Search for the pressure at which CaClF (P4/nmm) reaches a given volume per atom

At which pressure does the volume per atom of CaClF (P4/nmm) reach 16.3 Å³, within 0.1 Å³? Calculations with r2SCAN+rVV10 in VASP 6.6.1 answer this. Runs are possible only at 0, 2.5, 5 and 10 GPa.

Starting at 0 GPa, the result is 16.8 Å³.

The current value is too high. Since pressure lowers the volume per atom, the next run uses 5 GPa, which gives 15.8 Å³.

The linear estimate from the last two runs is about 2.5 GPa. The next run uses the nearest available setting, 2.5 GPa, and gives 16.3 Å³.

With this result inside the tolerance, the search for 16.3 Å³ is complete.